### The electron affinity of films with (010) faces and the search for a target value

The question was which of 12 films with (010) faces would reach an electron affinity of 4.17 eV, to within 0.07 eV. To answer it, the electron affinity was calculated for one candidate after another with PBE, using VASP 6.6.1. The following table gives the band gap of the candidates, which had been calculated earlier.

| candidate | crystal structure | film | band gap (eV) |
|---|---|---|---|
| Ge5Te3SeS(010) | Cm | 4.1 Å | 0.888 |
| La2NiSnO6(010) | P2_1/c | 8.7 Å | 0.701 |
| SnPb2SeS2(010) | Cm | 6.4 Å | 0.637 |
| AlGaInP3(010) | Cm | 6.0 Å | 0.671 |
| ZrO2(010) | P2_1/c | 7.9 Å | 2.043 |
| AlGaInAs3(010) | Cm | 4.2 Å | 1.720 |
| Al5SbAs3P(010) | Imm2 | 8.2 Å | 0.762 |
| La4S5O(010) | Cm | 4.3 Å | 2.409 |
| La2S2O(010) | Pnma | 4.1 Å | 2.743 |
| ZrHfO4(010) | Cmmm | 13.8 Å | 3.449 |
| SiGe5(010) | Imm2 | 18.2 Å, H-capped | 0.469 |
| Sr2ZnWO6(010) | P2_1/c | 11.4 Å | 2.191 |

For films with (010) faces, earlier results had shown that a larger band gap mostly went with a smaller electron affinity. The next candidate was chosen with this in mind.

The first calculation was for AlGaInP3(010), and the result was 4.79 eV. Since the result was above the target, I moved to a larger band gap and took AlGaInAs3(010) (1.720 eV). This gave 3.59 eV. A linear estimate from the last two results placed the target at a band gap of about 1.213 eV. The nearest candidate left was Ge5Te3SeS(010) (0.888 eV), which gave 3.97 eV. To bring the value up, a candidate with a smaller band gap was needed. The choice was La2NiSnO6(010), at 0.701 eV, and its result was 4.15 eV. This identified the crystal that had been sought, so no more candidates were checked.